Screening of crystals of two elements for a target bulk modulus

This section searches 11 crystals of two elements for a bulk modulus of 56.0 GPa within 4.0 GPa, calculating one candidate at a time with PET-OMat-S in UPET 0.3.1. From earlier calculations, the volume per atom of the candidates is as follows.

```
candidate            volume per atom (Å³)
FeCu (P4/mmm)                        11.8
NiSe (NiAs type)                     15.4
IrPb (NiAs type)                     21.7
ErZn (CsCl type)                     22.1
Si11Sn (C222)                        16.5
Al5Fe3 (P4/mmm)                      12.5
ErSc (WC type)                       27.7
CaAl2 (cubic Laves)                  21.5
TiPd5 (F-43m)                        16.1
FeSi2 (P4/mmm)                       12.5
Fe4Ni (I4/mmm)                       11.6
```

The selection relies on a trend found earlier for crystals of two elements: a larger volume per atom mostly accompanies a lower bulk modulus. Si11Sn is calculated first and gives 90.2 GPa. Being above the target, the result points to a crystal with a larger volume per atom. For IrPb, with 21.7 Å³, the calculation gives 120.0 GPa. Against the expected tendency, IrPb lies further from the target than the previous candidate. The volume per atom is thus not the only factor, and the search goes on. Since the value is too high, the search moves to a larger volume per atom and takes ErSc (27.7 Å³), which yields 42.8 GPa. This is too low, so a crystal with a smaller volume per atom is taken next: ErZn, with a volume per atom of 22.1 Å³. It gives 59.8 GPa. The crystal thus meets the target of 56.0 GPa, and no further candidate is examined.